# Finding the strain along [010] under uniaxial stress that gives Ti3VO6 (Pm) a chosen density

The target is a density of 4.586 g/cm³ for Ti3VO6 (Pm), within 0.004 g/cm³. The setting to vary is the strain along [010] under uniaxial stress. Each run uses PBEsol in VASP. The search is limited to the settings -2, -1, 0, +1 and +2 %.

A run at 0 % comes first. It returns 4.628 g/cm³. The value so far is too high. We know that stretching a crystal usually lowers its density. The next setting is therefore +2 %. It gives 4.583 g/cm³. The target of 4.586 g/cm³ is met within the tolerance. The search stops here.